This entry searches 14 crystals of four elements for a band gap of 1.298 eV within 0.090 eV, calculating one candidate at a time by LDA in GPAW. The structures used here had been relaxed beforehand with PBE, not with the method of the calculations themselves. Each candidate's mean atomic mass is given below. These values are known before the search starts.

```
candidate    structure  mean atomic mass (u)
MgMn6Al3As3      P-6m2                 50.74
BaScInSi2         Cmmm                 70.66
LaScAl2O6        P-3m1                 33.38
AlGa3In2Sb6         Cm                 99.70
MgZnCdO3            Cm                 41.68
CsGeI2Br          Fmmm                107.85
TaPb2BiO6       P4/mmm                 90.03
YScGaN3           P3m1                 40.93
AlInAsP           Pmm2                 61.92
Ba2ZrTiO6        Fm-3m                 50.97
Al3Ga2InN6        P3m1                 34.94
HfIrRu2O8         C2/m                 58.40
AlGaInN3          P3m1                 42.26
BaSrTi2O6        Fm-3m                 41.67
```

In earlier results for crystals of four elements, crystals with a higher mean atomic mass mostly had a smaller band gap. I rely on this when picking the next candidate. YScGaN3 comes first and gives 0.752 eV. Since the result lies below the target, I choose a candidate with a lower mean atomic mass. It is LaScAl2O6 (33.38 u), and the result is 3.412 eV. The value exceeds the target. Next comes Al3Ga2InN6, with a higher mean atomic mass of 34.94 u, and it gives 1.263 eV. The search is complete after three runs, since this is the crystal sought.